I wanted to find the strain along [0001] under uniaxial stress at which Ti3SeS2 (P-6m2) has a volume per atom of 15.61 Å³, give or take 0.01 Å³, and used PBE in VASP 6.6.1 to get there. For this I'm restricted to runs at -1, -0.5, 0, +0.5 and +1 %.

First I tried +1 %. That gives 15.71 Å³. So far the value is too high. We know that stretching a crystal usually gives it more volume, so the next setting I tried was 0 %. It gave 15.64 Å³.

Linearly, the last two runs point to about -0.43 %. I used -0.5 %, the nearest available setting, which comes out at 15.61 Å³. That is within the tolerance, so I stopped there.